The search covers 10 crystals of space group C2/m, looking for a formation energy of -0.73 eV/atom give or take 0.10 eV/atom. Each candidate is calculated in turn, with SevenNet-0 in SevenNet 0.13.0. Each candidate has a known mean nearest-neighbour distance from earlier calculations. They are as follows.

| candidate | mean nearest-neighbour distance (Å) |
|---|---|
| NaLiSc2O4 | 2.18 |
| SrCaPd4As4 | 2.67 |
| FePt3 | 2.67 |
| Ti3SiO8 | 1.87 |
| La4InCuO8 | 2.19 |
| Y2Hf2O7 | 2.03 |
| MgAl5 | 2.85 |
| TaNbAl2Se8 | 2.52 |
| Mg2MnB6 | 1.91 |
| In2Ag3BiO6 | 2.15 |

In earlier results for crystals of space group C2/m, the formation energy was mostly higher where the mean nearest-neighbour distance was larger. This rule, limited to crystals of space group C2/m, informs the selection.

Ti3SiO8 is calculated first and gives -2.92 eV/atom.

Too low. The next candidate should have a larger mean nearest-neighbour distance, so TaNbAl2Se8 (2.52 Å) is tried. It gives -0.64 eV/atom.

Having found the crystal that meets the target, the search stops after two runs.